**Locating a crystal with a set maximum zone-centre phonon frequency without LO shift among crystals that contain lithium**

Which of 12 crystals that contain lithium has a maximum zone-centre phonon frequency without LO shift of 371.1 cm⁻¹, within 20.0 cm⁻¹? The maximum zone-centre phonon frequency without LO shift is calculated with PET-OMat-S in UPET, one candidate at a time.

Each candidate is listed with its known mean atomic mass:

```
candidate           mean atomic mass (u)
Li5AuCl6 (R3)                       37.0
Li2IrOsO6 (R-3)                     49.2
Li3Hg (Fm-3m)                       55.4
LiGa2Pd (Heusler)                   63.2
NaLiSi2 (C2/c)                      21.5
CsLiSnN2 (P-4m2)                    57.3
LiMgSb (P4/nmm)                     51.0
Ba2NaLiAs2 (P-62m)                  75.7
LiLu4InS8 (F-43m)                   77.0
Li2NdSm (Heusler)                   77.1
SrCaLi2H6 (P4/mmm)                  14.8
LiMgSb (P6_3mc)                     51.0
```

Among crystals that contain lithium, those with a higher mean atomic mass have mostly had a lower maximum zone-centre phonon frequency without LO shift in earlier results, and the search uses this.

The search starts with Li2NdSm, which gives 301.0 cm⁻¹. The value lies below the target, so Ba2NaLiAs2 is chosen for its lower mean atomic mass, 75.7 u. It yields 289.3 cm⁻¹. The result for Ba2NaLiAs2 moved away from the target, against the rule of thumb, so mean atomic mass is not all that counts. Because the last result was too low, LiGa2Pd, with a lower mean atomic mass of 63.2 u, was calculated next and gave 335.8 cm⁻¹. The last two results, joined by a straight line, suggest a mean atomic mass of about 53.7 u. The nearest candidate still available is Li3Hg at 55.4 u. It gives 348.5 cm⁻¹. Drawing a straight line through the two most recent results points to a mean atomic mass of roughly 41.5 u. Among the candidates left, Li5AuCl6 lies closest, at 37.0 u, and its calculation returned 371.9 cm⁻¹. This meets the target within the tolerance, so the search ends here with this crystal.